The question is which of 9 sheets that contain sulfur has an electron affinity of 5.60 eV, within 0.06 eV. To answer it, the electron affinity is calculated with LDA in SIESTA, one candidate after the other. The crystal structures had been relaxed with PBE+D3(BJ) before these calculations. The table lists the band gap of each candidate, taken from earlier calculations.

| candidate | form | band gap (eV) |
|---|---|---|
| In4Se3S | single layer | 1.65 |
| SnS2 | 2 layers | 1.34 |
| ZrHf4S10 | 2 layers | 0.91 |
| MgAu2SiS4 | single layer | 1.89 |
| NbS2Cl2 | 2 layers | 1.42 |
| Mo3Se2S4 | single layer | 1.70 |
| Re3S4Cl | single layer | 1.45 |
| ZrS2 | 3 layers | 0.82 |
| W5Se4S6 | single layer | 1.85 |

Among sheets that contain sulfur, a larger band gap mostly goes with a smaller electron affinity, according to earlier results. The search uses this to choose the next candidate. We start with Re3S4Cl, which gives 5.49 eV. Too low. A smaller band gap should help, so NbS2Cl2 (1.42 eV) comes next and yields 4.28 eV. Against expectation, NbS2Cl2 gives a value further from the target, so the band gap is only part of the picture. The search continues. Since the value is too low, we turn to ZrS2, with a smaller band gap of 0.82 eV. The result is 5.58 eV. With this result, the search has found its crystal after three runs.